Adjusting the strain along [11-20] under uniaxial stress to reach a set mean nearest-neighbour distance in Sc2VN3 (P-3m1)

The aim was to find the strain along [11-20] under uniaxial stress for which Sc2VN3 (P-3m1) has a mean nearest-neighbour distance of 2.1340 Å, to a tolerance of 0.0009 Å. Calculations were carried out with PET-OMAD-S in UPET 0.3.1. Runs are available at 0, +1.2, +2.4 and +3.6 % and at no other settings.

The first run was performed at 0 % and gave 2.1393 Å. An extreme setting was used for the first run, and its value exceeded the target. The remaining candidates therefore all lay to one side of it. Moving to +1.2 % gave 2.1337 Å. With this value inside the tolerance, the search was concluded.